# Tuning the uniaxial stress of TiS2 (CdI2 type) through the strain along [1-100] under uniaxial stress

I wanted to find the strain along [1-100] under uniaxial stress at which TiS2 (CdI2 type) has a uniaxial stress of -3.6 GPa (tolerance 0.4 GPa), so I ran CP2K with LDA at several settings. The settings available to me are -2.4, -1.2, +1.2 and +2.4 %, and nothing in between.

I began with +1.2 %, which gave 1.8 GPa. The value so far was too high. Since more stretching needs more tensile stress, I knew which side to go to, and the next run at -1.2 % gave -1.9 GPa. A straight line through the last two runs reaches the target at about -2.3 %. The nearest setting I could use was -2.4 %, and it gave -3.9 GPa. This meets the target of -3.6 GPa within the tolerance, and I ended the search after three runs.

Listed in the order I made them, these are all the runs mentioned above.

```
strain (%)  uniaxial stress (GPa)
1.2                           1.8
-1.2                         -1.9
-2.4                         -3.9
```